### Energy above the undeformed crystal of WC (P-6m2) as a function of uniaxial strain along z

The target is an energy above the undeformed crystal of 2.9 meV/atom for WC (P-6m2), within 1.0 meV/atom. I varied the uniaxial strain along z and calculated each setting with r2SCAN in the unnamed code. At the moment the only settings I can compute are -3, -2.5, -2, -1.5, -1 and −0.5 %.

The first run, at −1.5 %, gives 7.5 meV/atom. The current value is too high. The relevant fact here is that the energy rises as the crystal is deformed further. Following it, the next setting is −0.5 %. That run gives 0.8 meV/atom. Since the target falls between −1.5 % and −0.5 %, I tried −1 %. That gives 3.3 meV/atom. That is within the tolerance, so the search stops here.